Using UPET with PET-OMAD-S, the workflow calculates the shear modulus of 12 crystals that contain calcium one by one until it finds a value of 26.5 GPa, within 0.9 GPa.

Each candidate's mean nearest-neighbour distance has been calculated before, and the table below summarizes these results.

| candidate | mean nearest-neighbour distance (Å) |
|---|---|
| Ca2MgPd2 (Immm) | 2.812 |
| Ca3CdHg2 (P-3m1) | 3.200 |
| CaCo2Ge2 (I4/mmm) | 2.456 |
| CaPd2Si2 (I4/mmm) | 2.559 |
| Ca6As2Br3Cl3 (P4mm) | 2.846 |
| CaPbS2 (P4/mmm) | 2.894 |
| SrCa4La3 (Im-3m) | 3.701 |
| CaZn2Ge2 (P4/nmm) | 2.619 |
| Ca6AsP2I3 (C2/m) | 2.950 |
| Sr3CaBr2N2 (Pm) | 2.677 |
| CaAsP2 (C2/m) | 2.416 |
| CaZnGaPt (R3m) | 2.638 |

The choice is guided by earlier results for crystals that contain calcium, where the shear modulus is mostly lower when the mean nearest-neighbour distance is larger.

The first calculation, for CaAsP2, yields 30.0 GPa.

With the last result too high, CaPd2Si2 is chosen next for its larger mean nearest-neighbour distance of 2.559 Å. Its calculation gives 42.0 GPa.

Against the rule of thumb, the result for CaPd2Si2 lies further from the target than before, so the mean nearest-neighbour distance does not account for everything. The search proceeds. Since the result lies above the target, a crystal with a larger mean nearest-neighbour distance is taken next: Ca6AsP2I3, at 2.950 Å, which gives 20.4 GPa.

A straight line through the last two results puts the target at a mean nearest-neighbour distance of about 2.840 Å. Of the remaining candidates, Ca6As2Br3Cl3 comes closest with 2.846 Å, and it gives 25.4 GPa.

A linear estimate based on the last two results points to a mean nearest-neighbour distance of about 2.823 Å, so Ca2MgPd2, whose mean nearest-neighbour distance of 2.812 Å is nearest among those left, is calculated next. It gives 25.9 GPa.

This crystal satisfies the target within the tolerance, which ends the search after five runs.